Which pressure gives BaTe (rock salt) a lattice thermal conductivity at 300 K of 10.8 W/(m K), within 0.2 W/(m K), is determined here by calculations with PET-OMAD-S+D3(BJ) in UPET 0.3.1. Runs could be performed at 0, 0.5, 1 and 2 GPa and at no other settings.

The first run, at 0 GPa, gives 9.0 W/(m K). With the first run placed at the extreme end of the range and its result too low, the search could only move in one direction. 0.5 GPa was therefore tried next, giving 10.0 W/(m K).

On a straight line through the two latest results, the target falls at about 0.90 GPa, and the run at 1 GPa, the nearest available setting, gives 10.8 W/(m K). The result falls within the tolerance, which concluded the search.